Fermi velocity of Nb (bcc) against pressure, aiming for a target value

Runs with PBEsol in the unnamed plane-wave code are used to pin down the pressure at which the Fermi velocity of Nb (bcc) equals 6.046 ×10⁵ m/s, to within 0.030 ×10⁵ m/s. Worth bearing in mind that runs are limited to 0, 5, 10, 15 and 20 GPa.

At 5 GPa the calculation returns 5.911 ×10⁵ m/s. As the value is too low and a single run gives no direction, the next run is at 10 GPa. It comes out at 6.043 ×10⁵ m/s. That is near enough to 6.046 ×10⁵ m/s. Search finished after two runs.